### Screening crystals that contain hafnium for a chosen value of the maximum atomic spin moment

Among 8 crystals that contain hafnium, we look for one with a maximum atomic spin moment of 2.449 μB, within 0.005 μB. Each candidate is calculated in turn, using TPSS in VASP. Structural relaxation was carried out earlier with PBEsol and not repeated for these calculations. For reference, the table below lists the density of states near the Fermi level of every candidate, taken from earlier calculations.

```
candidate   structure  DOS within 0.2 eV of the Fermi level (states/eV per atom)
HfVS4           P-4m2                                                        0.5
HfRuSn2O6        C2/m                                                        0.3
SrHfRu2O6       Fm-3m                                                        0.6
ZrHfVN3          Imm2                                                        0.4
HfRuPb2O6        C2/m                                                        0.3
Sr2HfRuO6        C2/m                                                        0.3
ZrHf2Cr2N5        R3m                                                        0.2
Ca2HfRuO6        C2/m                                                        0.3
```

We choose with a rule drawn from earlier results for crystals that contain hafnium: a higher density of states near the Fermi level mostly means a smaller maximum atomic spin moment.

The first candidate is Sr2HfRuO6, with a maximum atomic spin moment of 1.404 μB.

That is too low, so next we take a crystal with a lower density of states near the Fermi level: ZrHf2Cr2N5, whose density of states near the Fermi level is 0.2 states/eV per atom. It gives 2.448 μB.

So this crystal is the answer, matching 2.449 μB closely enough.